Effect of pressure on the density of TiO2 (P4_2/mnm)

The target is a density of 4.36 g/cm³ for TiO2 (P4_2/mnm), within 0.01 g/cm³. To find the pressure that gives it, runs with PBE in VASP 6.6.1 were made. For this search, the permitted settings are 0, 3, 6 and 12 GPa and no others.

The search begins at 0 GPa, which gives 4.14 g/cm³. It is known that pressure raises the density. As the current value is too low, the next setting is 3 GPa, and it gives 4.20 g/cm³. The last two runs, joined by a straight line, point to about 11.0 GPa. Taking the nearest setting, 12 GPa, gives 4.36 g/cm³. That is close enough to 4.36 g/cm³, so the search stops after three runs.